### A wanted formation energy among crystals that contain oxygen: search notes

Target: a formation energy of -1.84 eV/atom (tolerance 0.07 eV/atom) among 11 crystals that contain oxygen. I run LDA in CP2K on one candidate after another. Table of volume per atom for the candidates, taken from earlier calculations:

\begin{tabular}{lrr}
\hline
candidate & structure & volume per atom (Å³) \\
\hline
Ca2SiGeSn2O10 & C2 & 12.061 \\
Bi2SO2 & I4/mmm & 17.291 \\
Sc2O3 & R-3c & 11.196 \\
BiOF & R-3m & 15.005 \\
ZnSnO2 & Cm & 15.490 \\
CaHgSO & P6\_3mc & 18.954 \\
ScInO3 & R32 & 11.912 \\
CsAgO & I4/mmm & 25.183 \\
ScIn3Cu4O8 & C2/m & 13.156 \\
AlGaAg2O4 & P-3m1 & 11.176 \\
Bi2O3 & Fd-3m & 16.979 \\
\hline
\end{tabular}

For crystals that contain oxygen, earlier results suggest that the formation energy is mostly higher where the volume per atom is larger. I pick candidates on that basis.

For ScInO3, the first candidate, the formation energy is -2.84 eV/atom. Since the value is too low, I pick Bi2SO2, whose volume per atom is larger at 17.291 Å³. Result: -1.01 eV/atom. Drawing a straight line through the last two points, I expect the target near a volume per atom of 14.851 Å³. I take BiOF (15.005 Å³) and get -1.86 eV/atom. This is the crystal sought. Search finished after three runs.